**Identifying one of the single layers with a specified ionisation energy**

Among 8 single layers, a crystal with an ionisation energy of 6.66 eV is sought, within a tolerance of 0.04 eV. Each candidate is calculated in turn, with rSCAN in VASP 6.6.1. The structures used here are those obtained from a relaxation with PBE+D3(BJ). The candidates and their band gap, as obtained in earlier calculations, are as follows.

```
candidate	band gap (eV)
MnBi2Te4	1.03
Bi2Te2Se	1.18
Sn2Se3S	1.04
HfTiN2Cl2	1.44
GaInSeS	1.77
BiBr3	3.33
Zr2Hf3S10	1.44
MoS2	1.88
```

In earlier work on single layers, crystals with a larger band gap have mostly shown a higher ionisation energy. The next candidate is chosen with this in mind.

The first calculation, for Sn2Se3S, yielded 6.33 eV.

The result falls short of the target. The next candidate is therefore HfTiN2Cl2, whose band gap is larger at 1.44 eV. Its result was 6.66 eV.

The result matches the target of 6.66 eV, so this is the crystal that was looked for. The search took two runs.